### Target maximum zone-centre phonon frequency without LO shift: candidates from crystals of space group F-43m

Runs with PET-MAD-S 1.6 in UPET are made on 14 crystals of space group F-43m, one candidate at a time, to find one with a maximum zone-centre phonon frequency without LO shift of 290.20 cm⁻¹ to within 6.00 cm⁻¹. The mean atomic mass is available for all the candidates, as follows.

| candidate | mean atomic mass (u) |
|---|---|
| Sc2AuSn | 101.40 |
| CsRbInAgCl6 | 65.38 |
| Cu2AgPb | 110.54 |
| CsRbInCuCl6 | 60.94 |
| LuYZnOs | 129.87 |
| CsRbInAuCl6 | 74.29 |
| LiIn2Ag | 86.11 |
| Mg2AuSn | 91.07 |
| LuYAuOs | 162.77 |
| InCu2Ag | 87.45 |
| GaW4Te8 | 140.45 |
| CuAgPdBi | 121.70 |
| LuYMgOs | 119.60 |
| CaLiGa2 | 46.62 |

For crystals of space group F-43m, earlier data show a lower maximum zone-centre phonon frequency without LO shift mostly accompanying a higher mean atomic mass. That trend informs which candidate comes next.

The calculation for Mg2AuSn, the first candidate, gives 232.46 cm⁻¹. As the result is below the target, the next candidate should have a lower mean atomic mass. CsRbInCuCl6, at 60.94 u, comes out at 270.49 cm⁻¹. That is too low, so a crystal with a lower mean atomic mass is next: CaLiGa2, whose mean atomic mass is 46.62 u. It gives 292.37 cm⁻¹. That is the one. Three runs in all.